The aim was to find, among 11 crystals of space group R3, a crystal whose density is 4.86 g/cm³ to within 0.20 g/cm³. Each candidate was calculated separately using PET-OMat-S in UPET 0.3.1. The mean atomic mass of each candidate is already known and is listed below.

```
candidate   mean atomic mass (u)
SrMnFeAsO6                  36.9
Sc2TiInO6                   34.9
Sc2AlGaO6                   28.3
MnCoSn2O6                   44.7
TaCr3Si4                    56.2
In7As6P                     91.7
Co3PtSi4                    60.5
Al5Cu5Ru2                   54.6
HfFe2PbO6                   59.3
FeIr3Sn4                   138.4
Ru4Ge3Pb                   103.7
```

Earlier results for crystals of space group R3 show that those with a higher mean atomic mass mostly also have a higher density, and this is used to guide the choice of candidates. For the first candidate, HfFe2PbO6, the density comes out as 7.90 g/cm³. Since the result is above the target, I chose a crystal with a lower mean atomic mass, namely Sc2AlGaO6 (28.3 u), which gave 4.41 g/cm³. A linear estimate from the last two points places the target near a mean atomic mass of 32.3 u. The closest remaining candidate is Sc2TiInO6, at 34.9 u, which yielded 4.82 g/cm³. This is the crystal in question, and the search ends after three runs.